Search over strain along [111] under uniaxial stress for a target uniaxial stress of TaC (rock salt)

The question addressed was at what strain along [111] under uniaxial stress the uniaxial stress of TaC (rock salt) would be 4.7 GPa, with a tolerance of 0.5 GPa. It was answered by a series of PET-MAD-S 1.6 calculations in UPET. Only the settings -2, -1, +1 and +2 % were accessible to the calculations.

A first calculation was carried out at −1 % and gave −2.3 GPa.

The current value was too low, and because more stretching needs more tensile stress, the search turned to the side this implied. At +2 % the result was 4.8 GPa. The target was reached at +2 %, with a value of 4.8 GPa. The search had taken two runs.